Which of 15 crystals that contain carbon has a density of 4.034 g/cm³, within 0.500 g/cm³? The density is calculated with TM in VASP, one candidate at a time.

Already known for all candidates is the mean atomic mass, listed below.

| candidate | structure | mean atomic mass (u) |
|---|---|---|
| Ti7VC4 | R3m | 36.2 |
| Zr4CN | Cmmm | 65.2 |
| LiAlC | half-Heusler | 15.3 |
| Ta2C | P-31m | 124.6 |
| ZrHf3CN3 | Amm2 | 85.1 |
| SiC | zinc blende | 20.0 |
| ZrV3CN3 | Amm2 | 37.3 |
| Ti3C2 | R-3m | 33.5 |
| Ge3C | P3m1 | 57.5 |
| Ta3VC4 | Pm-3m | 80.2 |
| InSiCN | P3m1 | 42.2 |
| W2C | P-31m | 126.6 |
| Ti4CN | Cmmm | 36.2 |
| Ta2WMoC4 | Pmm2 | 86.2 |
| Hf4CN | Cmmm | 123.3 |

The choice is guided by a trend seen earlier for crystals that contain carbon: those with a higher mean atomic mass tend to have a higher density.

We start with Ge3C. Its density comes out at 5.669 g/cm³. Too high, so the next pick has a lower mean atomic mass. That is InSiCN, at 42.2 u, and it comes out at 5.601 g/cm³. The result is above the target. Moving to a lower mean atomic mass, we try Ti3C2 (33.5 u), which gives 4.654 g/cm³. A straight line through the last two results puts the target at a mean atomic mass of about 27.8 u. Of the crystals left, SiC comes nearest, at 20.0 u, and gives 3.248 g/cm³. Result: no crystal found. The expected mean atomic mass is somewhere between 20.0 u and 33.5 u, going by the data so far and the rule used to pick candidates. No untried candidate lies in that interval. For reference, the closest value came from Ti3C2: 4.654 g/cm³.